Among 9 crystals of space group Cm that contain nitrogen, the task is to find one with a band gap of 0.814 eV, within 0.070 eV. Candidates were run with SCAN in VASP, one by one. Be aware that the structures were not relaxed with the same method. The relaxation was done earlier with r2SCAN.

We already know the mean atomic mass for all candidates, as shown below.

| candidate | mean atomic mass (u) |
|---|---|
| Sc3Al2InN6 | 32 |
| HfSiCN | 58 |
| ZrTaNb4N6 | 61 |
| Ga3InN4 | 48 |
| Al2In4Sb3N3 | 77 |
| AlB3AsPN2 | 24 |
| YScAl4N6 | 27 |
| YSc2AlN4 | 33 |
| AlIn3N4 | 53 |

Earlier data on crystals of space group Cm that contain nitrogen point the way here. Those with a higher mean atomic mass mostly show a smaller band gap. First in line is AlIn3N4. Its band gap is 0.677 eV. That is too low, so a crystal with a lower mean atomic mass comes next: YSc2AlN4, with a mean atomic mass of 33 u. It gives 0.812 eV. That matches the target of 0.814 eV, and the search ends with this crystal.